We look for the biaxial strain in the (010) plane that brings the in-plane stress of Zn2As2O7 (C2/m) to −1.479 GPa, allowing a tolerance of 0.300 GPa. The calculations use PET-OMat-S in UPET 0.3.1. Since calculations could be done at -2, -1, +1 and +2 % only, the question must be answered among these values.

Starting at −2 %, we find −2.821 GPa.

Because more stretching needs more tensile stress and the current value is too low, the search moves to −1 %. The result there is −1.411 GPa.

We have thus reached −1.479 GPa within the tolerance, and the search finishes here.

If we interpolate between the runs, we find that precisely −1.479 GPa corresponds to about −1.05 %.